Which thickness of a film with (001) faces gives ScC (rock salt) the wanted density of states near the Fermi level

For ScC (rock salt), the thickness of a film with (001) faces is varied until the density of states near the Fermi level comes within 0.01 states/eV per atom of 0.82 states/eV per atom. All runs use BLYP in SIESTA. The crystal structures had been relaxed with r2SCAN before these calculations. Calculations can be run at 4.6, 9.3, 13.9 and 18.5 Å and at no other settings.

Starting at 4.6 Å gives a value of 1.25 states/eV per atom. The first run sat at the edge of the available settings. It came out too high. Settings on only one side are left to try. The run with 13.9 Å gives 0.79 states/eV per atom.

Between 4.6 Å and 13.9 Å the value crosses the target. 9.3 Å is chosen from that interval. The result there is 0.82 states/eV per atom. This lies close enough to the target of 0.82 states/eV per atom. The search stops after three runs.